**On the minimum direct gap of crystals that contain scandium and the search for a target value**

We search 16 crystals that contain scandium for a minimum direct gap of 3.59 eV, allowing a tolerance of 0.10 eV. Each candidate is treated individually with Quantum ESPRESSO at the PBE level.

The mean nearest-neighbour distance of each candidate, known from earlier calculations, is listed below.

| candidate | mean nearest-neighbour distance (Å) |
|---|---|
| ScNbO4 (I4_1/a) | 1.9382 |
| ScBiO3 (cubic perovskite) | 2.2032 |
| ScTaO4 (P-4m2) | 2.0159 |
| KScPBr (R3m) | 2.8468 |
| BaSc2ZrO6 (R32) | 2.0715 |
| YScO3 (P3m1) | 2.1667 |
| ScAlGaN3 (P3m1) | 2.1247 |
| ScGaIn2N4 (Cmmm) | 2.2306 |
| YSc2In2N5 (I4mm) | 2.2748 |
| LaSc2BiO6 (R32) | 2.1526 |
| LiScAs2O7 (C2) | 1.7816 |
| YSc2InN4 (Pmm2) | 2.2805 |
| Sc2GeTe3Se (Imm2) | 2.7795 |
| ScGa2InO6 (Cm) | 1.9501 |
| ScHO (Fddd) | 2.0621 |
| Sc2GaN3 (Immm) | 2.1902 |

As earlier results for crystals that contain scandium show, candidates whose mean nearest-neighbour distance is larger usually have a minimum direct gap that is smaller. The search is steered by this trend.

The search starts with ScTaO4, which gives 2.94 eV. This result is too low, so a crystal with a smaller mean nearest-neighbour distance is chosen next: LiScAs2O7, with a mean nearest-neighbour distance of 1.7816 Å. It gives 3.52 eV. This crystal is therefore the one sought, and the search ends after two runs.